The strain along [100] under uniaxial stress at which Ti8Si7Ge (P2/m) attains a prescribed mean nearest-neighbour distance

This section seeks the strain along [100] under uniaxial stress for which Ti8Si7Ge (P2/m) attains a mean nearest-neighbour distance of 2.632 Å, allowing a deviation of 0.002 Å. The mean nearest-neighbour distance is calculated with PBE using GPAW. Runs were possible at -2.4, -1.2, 0, +1.2 and +2.4 % only, and the discussion below is confined to these settings.

Beginning at +2.4 %, the first run returns 2.618 Å.

With the initial run placed at the end of the range and its result lying below the target, every remaining candidate setting lies on a single side. Of these, +1.2 % is taken next, and it gives 2.625 Å.

A linear estimate based on the last two runs places the target near 0.0 %. The closest setting that can be used is 0 %, and there the result is 2.632 Å.

As this value is within the tolerance of the target, the search is concluded, having required three runs in total.